# Screening crystals of three elements for a target volume per atom

Which of 13 crystals of three elements has a volume per atom of 33.5 Å³ (tolerance 0.4 Å³)? Candidates are evaluated sequentially with PBEsol in VASP.

The candidates and their known mean atomic mass:

```json
[
  {"candidate": "GeSb2O6", "structure": "R3", "mean atomic mass (u)": 46},
  {"candidate": "SmAgO2", "structure": "P6_3/mmc", "mean atomic mass (u)": 73},
  {"candidate": "SrNiPt", "structure": "Imma", "mean atomic mass (u)": 114},
  {"candidate": "Ag2TeO3", "structure": "C2/m", "mean atomic mass (u)": 65},
  {"candidate": "CoCu2S4", "structure": "Imma", "mean atomic mass (u)": 45},
  {"candidate": "Zn6SeS5", "structure": "P31m", "mean atomic mass (u)": 53},
  {"candidate": "WTeO6", "structure": "Fm-3m", "mean atomic mass (u)": 51},
  {"candidate": "TiSiN2", "structure": "P4/nmm", "mean atomic mass (u)": 26},
  {"candidate": "Cu7AgO4", "structure": "P2/m", "mean atomic mass (u)": 51},
  {"candidate": "AlW2N3", "structure": "P-6m2", "mean atomic mass (u)": 73},
  {"candidate": "Hg5Te4Se", "structure": "I-4m2", "mean atomic mass (u)": 159},
  {"candidate": "TaV3C4", "structure": "Pm-3m", "mean atomic mass (u)": 48},
  {"candidate": "ZrZn2Ga", "structure": "P4/mmm", "mean atomic mass (u)": 73}
]
```

Candidates are ordered using a trend found earlier for crystals of three elements, in which a higher mean atomic mass mostly goes with a larger volume per atom.

Initial candidate: TaV3C4, with 9.4 Å³. The result is too low. Next is a crystal with a higher mean atomic mass: Hg5Te4Se, with 159 u. It gives 33.4 Å³. The crystal therefore matches the target of 33.5 Å³ within tolerance, after two runs.